**The density of crystals of two elements: a search for a target value**

Calculations with PBE in VASP are used to identify which of 14 crystals of two elements reaches a density of 6.899 g/cm³, within 0.300 g/cm³, by taking the candidates one at a time. We already have the mean atomic mass for all candidates, and it is listed below.

\begin{tabular}{lrr}
\hline
candidate & structure & mean atomic mass (u) \\
\hline
TiTa7 & P4/mmm & 164 \\
Cd4H & I-43m & 90 \\
BeH2 & rutile & 4 \\
Y4I & P-43m & 97 \\
Mo2Si5 & R-3m & 47 \\
CdI4 & Pm-3m & 124 \\
CdTe & P6\_3/mmc & 120 \\
CsLa5 & P4/mmm & 138 \\
LiIn & Fd-3m & 61 \\
Al3Cl & P-6m2 & 29 \\
Ba2Au3 & Pm-3m & 173 \\
SnCl & R-3m & 77 \\
ScPb2 & P6/mmm & 153 \\
Rb3Cl & I4/mmm & 73 \\
\hline
\end{tabular}

In earlier results for crystals of two elements, a higher mean atomic mass has mostly been accompanied by a higher density. We use this trend to decide which of the candidates to examine. The first candidate is Mo2Si5, and its density comes out as 3.374 g/cm³. That result is too low, so a crystal with a higher mean atomic mass comes next: Cd4H, whose mean atomic mass is 90 u. It gives 6.831 g/cm³. With that, the search is over, since this crystal matches the target within the tolerance after two runs.